I want the thickness of a film with (001) faces that brings the mean nearest-neighbour distance of Rh (fcc) to 2.6680 Å, within 0.0020 Å, and I find it through PET-MAD-S 1.6 calculations in UPET. In this workflow I am limited to the settings 5.7, 11.5, 17.2 and 23 Å.

The run at 17.2 Å comes first and gives 2.6597 Å. The value is below the target. With a single run I cannot tell which direction raises it, so I try 5.7 Å next and get 2.6234 Å. The last step went the wrong way, so I run at 23 Å, on the other side. It gives 2.6670 Å. The value is within the tolerance, which completes the search in three runs.